The task is to pick out, from 9 crystals that contain zirconium, a crystal whose formation energy is -0.777 eV/atom within 0.020 eV/atom. Candidates are run one after another with PET-OMat-S in UPET.

Previously calculated mean nearest-neighbour distance per candidate:

```json
[
  {"candidate": "ZrNb2PdSi4 (Pm)", "mean nearest-neighbour distance (Å)": 2.5103},
  {"candidate": "Zr2VRu3Si3 (Amm2)", "mean nearest-neighbour distance (Å)": 2.5272},
  {"candidate": "Zr4Si5P3 (Pm)", "mean nearest-neighbour distance (Å)": 2.5610},
  {"candidate": "ZrTiRe4 (P6_3mc)", "mean nearest-neighbour distance (Å)": 2.7319},
  {"candidate": "Zr3Co3SiGe2 (P-62m)", "mean nearest-neighbour distance (Å)": 2.5414},
  {"candidate": "ZrHfTa2Si4 (Pm)", "mean nearest-neighbour distance (Å)": 2.5558},
  {"candidate": "ZrMo2N3 (P6_322)", "mean nearest-neighbour distance (Å)": 2.2137},
  {"candidate": "Zr2HfWSi4 (Pm)", "mean nearest-neighbour distance (Å)": 2.5693},
  {"candidate": "Zr3Ta3Sn4 (Amm2)", "mean nearest-neighbour distance (Å)": 2.8553}
]
```

Past results for crystals that contain zirconium: where the mean nearest-neighbour distance is larger, the formation energy is mostly higher too. Choosing candidates on that basis.

For Zr2HfWSi4, taken first, the calculated formation energy is -0.639 eV/atom.

Result above target. Next candidate Zr2VRu3Si3, whose mean nearest-neighbour distance of 2.5272 Å is smaller. It gives -0.774 eV/atom.

This crystal meets the target of -0.777 eV/atom. Search ended after two runs.